Starting from 9 crystals that contain aluminium, candidates were calculated one by one with r2SCAN in the unnamed plane-wave code to find one with a density of 6.756 g/cm³, within 0.300 g/cm³.

The mean atomic mass was available for all candidates before the search and is shown in the following table.

<table>
<tr><th>candidate</th><th>structure</th><th>mean atomic mass (u)</th></tr>
<tr><td>AlNi2</td><td>P-3m1</td><td>48.1</td></tr>
<tr><td>Al8AgAu4Pt3</td><td>P1</td><td>106.1</td></tr>
<tr><td>AlBPN</td><td>Pmm2</td><td>20.7</td></tr>
<tr><td>Al8NiCuMo2</td><td>P4/mmm</td><td>44.2</td></tr>
<tr><td>HfAlNi2</td><td>Heusler</td><td>80.7</td></tr>
<tr><td>AlNiAgPt</td><td>F-43m</td><td>97.2</td></tr>
<tr><td>GaAlN2</td><td>Pmn2_1</td><td>31.2</td></tr>
<tr><td>ZrAlCuAg</td><td>P4mm</td><td>72.4</td></tr>
<tr><td>AlGaSbN</td><td>P3m1</td><td>58.1</td></tr>
</table>

In earlier results for crystals that contain aluminium, those with a higher mean atomic mass mostly also had a higher density, and this trend guided the search.

Al8AgAu4Pt3 was taken as the first candidate. Its density was 10.611 g/cm³. The value exceeded the target, so the search moved to a lower mean atomic mass, taking ZrAlCuAg (72.4 u). It gave 7.287 g/cm³. A linear estimate from the last two results placed the target near a mean atomic mass of 67.0 u. The closest remaining candidate was AlGaSbN, at 58.1 u, which gave 5.064 g/cm³. No crystal was found. Over three runs, the computed values, together with the search rule, narrowed the expected mean atomic mass to the range from 58.1 u to 72.4 u. No untried candidate lay in this range. The closest computed value was 7.287 g/cm³, for ZrAlCuAg.